Which of 12 oxygen-doped crystals that contain carbon has a change in volume per atom of 1.295 %, within 0.030 %? The change in volume per atom is calculated for one candidate at a time, with GFN1-xTB in tblite.

Earlier calculations give the distance to the site's neighbours of each candidate. The table lists these values.

| candidate | crystal structure | defect | mean distance to neighbours (Å) |
|---|---|---|---|
| Ti6C5N | C2/m | O-doped, cell of 36 atoms | 2.18 |
| Ti4C3N | Pm-3m | O-doped, cell of 32 atoms | 2.18 |
| V3CN2 | P-3m1 | O-doped, cell of 24 atoms | 2.07 |
| Ti5C2N3 | C2/m | O-doped, cell of 30 atoms | 2.17 |
| Ge7C | P-43m | O-doped, cell of 32 atoms | 2.63 |
| Ti4CN3 | P4/mmm | O-doped, cell of 32 atoms | 2.17 |
| TiC | rock salt | O-doped, cell of 32 atoms | 2.18 |
| Ti2C | I4_1/amd | O-doped, cell of 24 atoms | 2.14 |
| C | R-3m | O-doped, cell of 32 atoms | 1.46 |
| Ti3CN2 | P-3m1 | O-doped, cell of 24 atoms | 2.15 |
| Ti8C5 | R-3m | O-doped, cell of 52 atoms | 2.15 |
| Ti4CN | I-4m2 | O-doped, cell of 30 atoms | 2.15 |

We choose candidates using a trend in earlier results for oxygen-doped crystals that contain carbon. In these, the change in volume per atom is mostly larger when the distance to the site's neighbours is larger.

The search begins with O-doped C. Its change in volume per atom is -0.099 %.

This is too low, so the next candidate has a larger distance to the site's neighbours: O-doped Ti6C5N, with 2.18 Å. It gives 0.096 %.

The result is below the target. The next choice is O-doped Ge7C, with a larger distance to the site's neighbours of 2.63 Å. It gives 1.304 %.

This is the crystal we were looking for. No more candidates are needed.